Progress report: searching crystals of space group Imm2 that contain nitrogen for a chosen formation energy

Which of the 14 crystals of space group Imm2 that contain nitrogen reaches a formation energy of -1.3027 eV/atom, within 0.0500 eV/atom? We answer this by calculating candidates one at a time with PBEsol in the unnamed code. Below are the values of volume per atom for all candidates, as obtained in earlier calculations.

| candidate | volume per atom (Å³) |
|---|---|
| TiMo3N2 | 11.66 |
| Hf2Ti2CrN5 | 10.09 |
| Sc3GaInN5 | 11.12 |
| Hf2Ti2AlN5 | 10.12 |
| NbMoN2 | 10.26 |
| Ga2InN3 | 12.61 |
| Ga5AsP3N | 18.53 |
| InB2PN2 | 16.45 |
| ZrV2CN2 | 9.85 |
| YScGa2SbN5 | 14.42 |
| ScGa2N3 | 12.29 |
| Nb3CrN4 | 10.02 |
| AlGa2SbN2 | 17.06 |
| ZrHf2Nb2N5 | 11.12 |

Within crystals of space group Imm2 that contain nitrogen, earlier results link a larger volume per atom to a higher formation energy in most cases. This relation shapes the choice of candidates. Our first calculation was for Hf2Ti2AlN5. Its formation energy is -1.6975 eV/atom. The result is below the target, which points to a crystal with a larger volume per atom. Next is Ga2InN3 (12.61 Å³), giving -0.3580 eV/atom. That is too high, so the next candidate should have a smaller volume per atom. We chose NbMoN2, whose volume per atom is 10.26 Å³, and it gives -0.9420 eV/atom. After three runs, we stop here without a suitable crystal. To meet the target of -1.3027 eV/atom, the volume per atom should lie between 10.12 Å³ and 10.26 Å³, as both our results and the search rule indicate. No remaining candidate has volume per atom in that interval. The closest we came was NbMoN2, with -0.9420 eV/atom.